Tuning the pressure of As (diamond) through the volume per atom

For As (diamond), the volume per atom is varied until the pressure reaches 7 GPa within 1 GPa, with each run calculated by revPBE in the unnamed code. At settings other than 25.774, 28.117, 29.289, 30.46, 31.632 and 32.803 Å³, no runs could be done.

We start at 31.632 Å³, which gives -3 GPa. Up to this point the value was too low. It is known that a smaller volume means a higher pressure, so the search moved to 29.289 Å³ and obtained 0 GPa. From a straight line through the last two runs, the target should be reached near 23.8 Å³. The run at 25.774 Å³, the nearest available setting, gives 7 GPa. The result lies close enough to 7 GPa to count as a match, and the search stopped here.